The minimum direct gap of Mg3ZnO4 (I4/mmm) is to be brought to 3.167 eV (tolerance 0.020 eV) by varying the biaxial strain in the (001) plane. Each run uses PBEsol in SIESTA. Available settings for the runs: 0, +1.2, +2.4 and +3.6 %. No other values can be run.

First run at 0 %: 3.522 eV. The starting setting was the end of the available range, and its value was too high. The search can move in one direction only. Next: +1.2 %, giving 3.403 eV.

Straight-line estimate: +3.6 %. Next run at the nearest available setting, +3.6 %. Result 3.159 eV. That meets the target 3.167 eV within tolerance. Search stopped after three runs.

All runs described above are listed below in the order they were made.

```
strain (%)  minimum direct gap (eV)
0                             3.522
1.2                           3.403
3.6                           3.159
```